**Target minimum direct gap of AlGa2As3 (P3m1) via control of biaxial strain in the (0001) plane**

Objective: find the biaxial strain in the (0001) plane at which the minimum direct gap of AlGa2As3 (P3m1) reaches 1.397 eV within 0.030 eV. Each run is an HSE06@PBE calculation in GPAW. The crystal structures were relaxed beforehand with PBEsol. Runs are available only at the following settings: -1.2, 0, +1.2 and +2.4 %.

At -1.2 %, the calculated value is 1.554 eV. First run: boundary setting, value too high. Consequently only one direction is open. The next run, with +1.2 %, returns 1.247 eV. The last two results, joined by a straight line, put the target near 0.0 %. The run is made at 0 %, the closest available setting, and gives 1.417 eV. The search is terminated: the tolerance is satisfied after three runs.

Summary of all runs, in the order carried out:

```
strain (%),minimum direct gap (eV)
-1.2,1.554
1.2,1.247
0,1.417
```